**A target minimum direct gap among crystals that contain cadmium**

This section seeks, among 16 crystals that contain cadmium, one whose minimum direct gap is 1.750 eV within 0.100 eV. Each candidate is calculated in turn with TASK in GPAW. Before these calculations, all structures were relaxed with PBEsol. The following table gives the known mean atomic mass of every candidate.

```
candidate          mean atomic mass (u)
ZnCdTe2 (P-4m2)                   108.2
CdSnAs2 (I-42d)                    95.2
Mg3Cd3As4 (P-42m)                  71.0
Mg3CdO4 (Pm-3m)                    31.2
CdSe (wurtzite)                    95.7
CdGeAs2 (I-42d)                    83.7
Cd2HgS3 (I-4m2)                    86.9
Cd2HgSeS2 (Imm2)                   94.8
HgCdTe2 (P3m1)                    142.1
Cd2Hg2SeS3 (P3m1)                 100.1
Mg3Cd3P4 (P-42m)                   53.4
Ga2CdS4 (I-4)                      54.3
HgCdTe2 (Pmn2_1)                  142.1
CdS (wurtzite)                     72.2
Cd2SeS (P3m1)                      84.0
CdZnS2 (P-4m2)                     60.5
```

As earlier results for crystals that contain cadmium show, those with a higher mean atomic mass tend to have a smaller minimum direct gap, which serves as a guide in choosing candidates.

Starting with CdZnS2, the calculation gives 3.045 eV.

The result is too high, so the next candidate should have a higher mean atomic mass: Cd2HgS3, at 86.9 u, which gives 1.782 eV.

Here the tolerance is met, and this crystal is the one that was looked for.